Among 14 cadmium-doped crystals, we looked for one with a change in volume per atom of 0.987 %, within 0.090 %. The change in volume per atom was calculated with HSE06 in the unnamed code, candidate by candidate.

We started from earlier results. The table gives the distance to the site's neighbours for each candidate.

<table>
<tr><th>candidate</th><th>crystal structure</th><th>defect</th><th>mean distance to neighbours (Å)</th></tr>
<tr><td>ZnSe</td><td>zinc blende</td><td>Cd-doped, cell of 54 atoms</td><td>2.61</td></tr>
<tr><td>ZnAg2I4</td><td>Pmn2_1</td><td>Cd-doped, cell of 28 atoms</td><td>2.81</td></tr>
<tr><td>AuSn</td><td>NiAs type</td><td>Cd-doped, cell of 32 atoms</td><td>2.93</td></tr>
<tr><td>WN</td><td>WC type</td><td>Cd-doped, cell of 36 atoms</td><td>2.33</td></tr>
<tr><td>GeTe</td><td>R3m</td><td>Cd-doped, cell of 32 atoms</td><td>3.08</td></tr>
<tr><td>GaPt5P</td><td>P4/mmm</td><td>Cd-doped, cell of 28 atoms</td><td>2.84</td></tr>
<tr><td>Cu2HgGeS4</td><td>Pmn2_1</td><td>Cd-doped, cell of 32 atoms</td><td>2.55</td></tr>
<tr><td>In2Ag2Se3S</td><td>C2</td><td>Cd-doped, cell of 32 atoms</td><td>2.62</td></tr>
<tr><td>ZnGa2S4</td><td>P-42m</td><td>Cd-doped, cell of 28 atoms</td><td>2.51</td></tr>
<tr><td>AlPt2</td><td>Pnma</td><td>Cd-doped, cell of 24 atoms</td><td>2.77</td></tr>
<tr><td>ScInPdPt</td><td>F-43m</td><td>Cd-doped, cell of 32 atoms</td><td>2.85</td></tr>
<tr><td>MgGa2SiN4</td><td>I-42m</td><td>Cd-doped, cell of 40 atoms</td><td>2.17</td></tr>
<tr><td>ZnAg2SiO4</td><td>Pc</td><td>Cd-doped, cell of 32 atoms</td><td>2.15</td></tr>
<tr><td>ZnGa2O4</td><td>spinel</td><td>Cd-doped, cell of 56 atoms</td><td>2.11</td></tr>
</table>

For cadmium-doped crystals, earlier data linked distance to the site's neighbours and change in volume per atom. A larger distance to the site's neighbours mostly came with a smaller change in volume per atom. That guided which candidate we tried.

First came Cd-doped AlPt2. Its change in volume per atom was 1.839 %.

Above the target. A crystal with a larger distance to the site's neighbours was needed. We took Cd-doped GeTe (3.08 Å), which gave 0.504 %.

We drew a straight line through the last two results. It reached the target at a distance to the site's neighbours of about 2.97 Å. The closest remaining candidate was Cd-doped AuSn (2.93 Å). It gave 0.830 %.

The linear estimate gave a distance to the site's neighbours of about 2.86 Å. Cd-doped ScInPdPt, at 2.85 Å, was the nearest candidate left. Its result was -0.110 %.

The result for Cd-doped ScInPdPt moved away from the target. This went against the rule of thumb. So distance to the site's neighbours was not all that counted. The search went on. Since the value is too low, the next crystal should have a smaller distance to the site's neighbours. The choice is Cd-doped ZnAg2I4, at 2.81 Å, and it yields 1.353 %.

This was too high. We picked Cd-doped GaPt5P, with a larger distance to the site's neighbours of 2.84 Å. The result was 1.026 %.

This was the crystal we were looking for. The search stopped.